**Target Debye temperature: a search among crystals of space group Fm-3m that contain nitrogen**

Goal: find among 10 crystals of space group Fm-3m that contain nitrogen one with a Debye temperature of 273.46 K within 9.00 K. Candidates are calculated one after another using PET-OMat-S in UPET 0.3.1.

Earlier calculations give the mean nearest-neighbour distance for every candidate. These values are listed here.

```
candidate	mean nearest-neighbour distance (Å)
Fe8CN	2.035
Ca6BiSbN2	2.651
Ca6SiGeN2	2.606
Mn8N	2.048
ZrHf6TiN8	2.238
In2Co6CN	2.077
Cu6Br3N	2.228
Ca6PbBiN2	2.664
La6In2CN	2.808
Ca6SnBiN2	2.657
```

Earlier results for crystals of space group Fm-3m that contain nitrogen show a trend. Those with a larger mean nearest-neighbour distance mostly have a lower Debye temperature. This guides the choice of the next candidate. Starting candidate: Ca6BiSbN2, with 383.78 K. That is too high. Next comes a crystal with a larger mean nearest-neighbour distance: La6In2CN, at 2.808 Å. It gives 270.99 K. This is the crystal that was looked for. The search ends here.